# A wanted band gap sought among crystals that contain gallium

A band gap of 0.89 eV, to within 0.10 eV, is the aim of a search among 15 crystals that contain gallium. Candidates are calculated one at a time with PBE in CP2K. The geometries were taken from an earlier relaxation with PBEsol.

Known values of the mean atomic mass are given for all candidates in the following table.

```
candidate	structure	mean atomic mass (u)
TaGaN2	P3m1	69.7
AlGa3P2N2	P3m1	40.8
Sc3Ga2N5	I4/mmm	34.4
AlGaAsP	Pmm2	50.7
Ga5As3P2	R3m	63.5
ScGaO3	C2/m	32.5
ScAl2GaN4	Pm	28.1
Ti2Ga2GeSn	P4mm	71.1
GaIn6Sb7	R3m	115.1
AlGa4N5	I-4	37.6
ScAlGa2N4	P3m1	33.4
GaAs2N3	Pm	43.6
ScGaIn2O6	P-6m2	44.0
Al2GaIn3N6	P3m1	46.0
GaAlN2	Cm	31.2
```

Earlier results for crystals that contain gallium indicate that a higher mean atomic mass mostly comes with a smaller band gap, and the candidates are chosen with this in mind.

As the first candidate, ScGaIn2O6 is calculated, and its band gap comes out as 1.90 eV.

As the value is too high, Ga5As3P2 is calculated next, its mean atomic mass being higher at 63.5 u. The result is 0.85 eV.

The target is met by this crystal, so no further candidates are examined.